Finding the biaxial strain in the (0001) plane that sets the volume per atom of In5SbP4 (R3m)

This search looks for the biaxial strain in the (0001) plane at which In5SbP4 (R3m) has a volume per atom of 27.919 Å³, within 0.060 Å³. Each run uses PET-OMat-S in UPET. Runs are available only at -3, -2, -1 and 0 %.

The first run, at −3 %, gives 27.103 Å³. So far the result is too low. Because stretching a crystal usually gives it more volume, the search moved to −2 %. That run gave 27.485 Å³. The last two runs, joined by a straight line, point to about −0.9 %. The next run is at −1 %, the nearest setting. It gives 27.878 Å³. The target of 27.919 Å³ is reached within the tolerance. The search ends here after three runs.